Search over biaxial strain in the (110) plane for a chosen volume per atom in AlGa6InSb8 (F-43m)

The volume per atom of AlGa6InSb8 (F-43m) is to be brought to 32.3 Å³ (tolerance 0.1 Å³) by varying the biaxial strain in the (110) plane. Each run uses PBE in VASP. Only the following settings are open for runs: 0, +1, +2 and +3 %.

At 0 % the first run gives 30.8 Å³. Value too low at this point. Because stretching a crystal usually gives it more volume, the correction points toward +2 %. Run at +2 %: 31.8 Å³.

The last two runs, joined by a straight line, put the target near +3.0 %. At +3 %, the nearest setting, the result is 32.2 Å³. That meets the target 32.3 Å³ within tolerance. Search stopped after three runs.